### Setting the band gap of BaCu2O2 (I4_1/amd) by varying the biaxial strain in the (001) plane

We ask at which biaxial strain in the (001) plane the band gap of BaCu2O2 (I4_1/amd) reaches 1.05 eV, within 0.02 eV. We answer this with PBEsol calculations in Quantum ESPRESSO 7.5. Calculations are available only at 0, +1, +2 and +3 %.

Our first run uses 0 % and returns 1.26 eV. At the edge of the available range, the first setting gives a value above the target. The search is thus restricted to one side. Setting +1 % is tried next and yields 1.18 eV. A linear estimate places the target near +2.6 %. The closest available setting is +3 %. The run gives 1.02 eV. The results at +1 % and +3 % bracket the target. The next run uses +2 %, between the two. This yields 1.10 eV. No available setting meets the target. The neighbouring settings +2 % and +3 % bracket 1.05 eV, but both miss the tolerance. +3 % comes closest and gives 1.02 eV. A straight line between the two results crosses the target near +2.6 %.